For TiWSe2S2 (P3m1), I want to know at which pressure the volume per atom equals 18.8 Å³ to within 0.1 Å³. I run SIESTA with vdW-DF-cx at a series of settings to find out. My runs are restricted to 0, 1.5, 3 and 6 GPa.

My first calculation was at 0 GPa. The result is 19.3 Å³.
The value so far was too high. Since pressure lowers the volume per atom, I moved to 1.5 GPa, on the side this points to, and obtained 18.8 Å³.
That is close enough to the target of 18.8 Å³, and the search ends here.